Calculations with rigid-ion Morse in LAMMPS are used to find the biaxial strain in the (001) plane at which the volume per atom of Sr2ZrSnO6 (I4/m) equals 13.890 Å³ to within 0.020 Å³. Only the settings -0.75, 0, +0.75 and +1.5 % were available for the runs.

With 0 % as the first setting, the result is 13.748 Å³. It is known that stretching a crystal usually gives it more volume. With the present value too low, the next run therefore uses +0.75 %, which yields 13.900 Å³. The tolerance is satisfied at this point, which concludes the search.